The aim of this part of the work was to locate the pressure for which the lattice parameter c of Lu (hcp) equals 5.3195 Å within a tolerance of 0.0030 Å. The calculations were carried out with PBEsol in VASP 6.6.1. Since runs are possible only at 0, 0.5, 1 and 1.5 GPa, the answer is restricted to these values.

The first calculation, at 0 GPa, gives 5.3527 Å. It is known that pressure usually shortens the lattice parameters. As the current result was too high, this pointed to 1 GPa as the next setting, and the run there gave 5.3177 Å. This value lies within the tolerance, so the search was complete after two runs.